Among 10 crystals with the Heusler structure, the one with a linear thermal expansion coefficient at 300 K of 12.3 ×10⁻⁶/K, within 0.3 ×10⁻⁶/K, was sought. The linear thermal expansion coefficient at 300 K was calculated for one candidate at a time with PET-OMAD-S in UPET. Values of the shear modulus, obtained in earlier calculations, are available for all candidates and are listed below.

<table>
<tr><th>candidate</th><th>shear modulus (GPa)</th></tr>
<tr><td>VAlFe2</td><td>129.64</td></tr>
<tr><td>MgNi2Sn</td><td>49.13</td></tr>
<tr><td>LiAl2Rh</td><td>55.68</td></tr>
<tr><td>LiIn2Pt</td><td>27.57</td></tr>
<tr><td>HfInCu2</td><td>48.40</td></tr>
<tr><td>LuNi2Sn</td><td>43.34</td></tr>
<tr><td>LiAg2Si</td><td>32.21</td></tr>
<tr><td>Al2NiMo</td><td>49.33</td></tr>
<tr><td>ScAlCu2</td><td>45.16</td></tr>
<tr><td>AlGaRu2</td><td>93.20</td></tr>
</table>

In the search, use was made of the tendency, seen in earlier results for crystals with the Heusler structure, of a higher shear modulus to go mostly with a smaller linear thermal expansion coefficient at 300 K.

1. The calculation for AlGaRu2, taken first, gave 9.5 ×10⁻⁶/K.
2. As the value fell short of the target, LiAl2Rh, whose shear modulus is lower at 55.68 GPa, was calculated next and gave 12.4 ×10⁻⁶/K.

With this, the sought crystal was found after two runs in total.